The aim was to find the biaxial strain in the (001) plane at which the volume per atom of Mg2AlAgSe4 (I-42m) reached 25.66 Å³, within 0.01 Å³. This was determined by calculations with r2SCAN in the unnamed code. No settings other than 0, +0.8, +1.6 and +2.4 % could be used for the runs.

The initial setting was 0 %, for which 25.46 Å³ was obtained. The current value was too low, and because stretching a crystal usually gives it more volume, the search turned to the side this implied. At +1.6 % the result was 25.66 Å³. As this was within the tolerance, the search stopped at that point.